Identifying a crystal with the required maximum zone-centre phonon frequency without LO shift among crystals that contain tantalum

This section describes a search among 13 crystals that contain tantalum for one whose maximum zone-centre phonon frequency without LO shift equals 675 cm⁻¹, within 20 cm⁻¹. Each candidate is calculated individually with PET-OMat-S in UPET. The following table gives the mean nearest-neighbour distance of each candidate, taken from previous calculations.

```
candidate      structure  mean nearest-neighbour distance (Å)
ZrHfTa2Si4            Pm                                 2.56
Ti2TaAl8W           Imm2                                 2.70
Ta3GeS4O           P-6m2                                 2.34
Ta2FeBiO8             Cm                                 2.01
Ta2Ni       antifluorite                                 2.57
Ta3AlRu2          P4/mmm                                 2.76
Ti2TaAl6            C222                                 2.72
YTaO4               C2/c                                 1.98
TiTaN2             P-6m2                                 2.17
Ta3Nb2C5            Immm                                 2.24
TaMo7N8             P3m1                                 2.17
Ta2MoC3            P-3m1                                 2.22
TaAs2             P6_222                                 2.80
```

Earlier results for crystals that contain tantalum show that those with a larger mean nearest-neighbour distance mostly have a lower maximum zone-centre phonon frequency without LO shift. This relation is used to guide the choice of candidates. The first calculation is carried out for Ta3AlRu2 and yields a maximum zone-centre phonon frequency without LO shift of 285 cm⁻¹. This is too low, so a crystal with a smaller mean nearest-neighbour distance is chosen next: Ta3Nb2C5, with a mean nearest-neighbour distance of 2.24 Å. It gives 608 cm⁻¹. Since the result falls short of the target, the next candidate should have a smaller mean nearest-neighbour distance. TiTaN2, at 2.17 Å, is selected and yields 683 cm⁻¹. This crystal is therefore the one sought, and the search ends after three runs.